Control of transverse strain in LiTaO3 (R3c) by strain along [11-20] under uniaxial stress

We seek the strain along [11-20] under uniaxial stress for which the calculated transverse strain of LiTaO3 (R3c) equals 0.15 % within 0.03 %. All runs use PBE in the unnamed plane-wave code. The admissible settings are -1.5, -0.75, +0.75 and +1.5 %, and no values between them are computed.

A first calculation at +1.5 % gives -0.28 %. The current value is too low, and a crystal that is stretched in one direction usually shrinks across it. Accordingly, +0.75 % is chosen next. It gives -0.14 %.

From a linear estimate based on the last two runs, the target should be reached at roughly -0.80 %. The nearest available setting is -0.75 %, so the next run is made there. It gives 0.15 %. This agrees with the target of 0.15 % to within the tolerance, which ends the search after three runs.

In order of execution, the runs described above are as follows.

| strain (%) | transverse strain (%) |
|---|---|
| 1.5 | -0.28 |
| 0.75 | -0.14 |
| -0.75 | 0.15 |